My aim in this section is to find the biaxial strain in the (11-20) plane at which Zn2In2CdO6 (R3m) attains a band gap of 0.382 eV, to within 0.005 eV. The calculations were done with PBEsol, using VASP. The available data are limited to the settings -1.6, -0.8, 0, +0.8 and +1.6 %.

The first run, at 0 %, gives 0.361 eV.

As the value is too low and its dependence on the setting is not yet known, I made a second run at -0.8 %. It gives 0.370 eV.

A linear estimate from the last two results places the target near -1.87 %. I therefore ran at -1.6 %, the closest setting available, which gives 0.382 eV.

This lies within the tolerance of the target, so I end the search here, after three runs.